We determine the pressure at which Ru (hcp) has a mean nearest-neighbour distance of 2.6202 Å. The tolerance is 0.0007 Å. Calculations use PET-OMAD-S as implemented in UPET. Calculations are available only at 0, 2, 4 and 6 GPa.

Our first run uses 0 GPa and returns 2.6301 Å.
The result to date is too high. The next step follows from the fact that pressure usually brings the atoms closer together. Setting 2 GPa gives 2.6251 Å.
A linear estimate from the last two runs points to about 4.0 GPa. We run the closest available setting, 4 GPa. This yields 2.6202 Å.
The target, 2.6202 Å, is thus met within the tolerance. In total the search took three runs.